At which biaxial strain in the (0001) plane does the mean nearest-neighbour distance of Si3GeSnC3 (P3m1) reach 2.002 Å, within 0.001 Å? Calculations with GFN1-xTB in tblite answer this. The data set covers -1, 0, +1 and +2 % and no other settings.

At −1 %, the first run gives 1.997 Å.

So far the result is too low. We know that stretching a crystal usually moves its atoms apart. This points to 0 %, which gives 2.002 Å.

This is within the tolerance. The search ends here.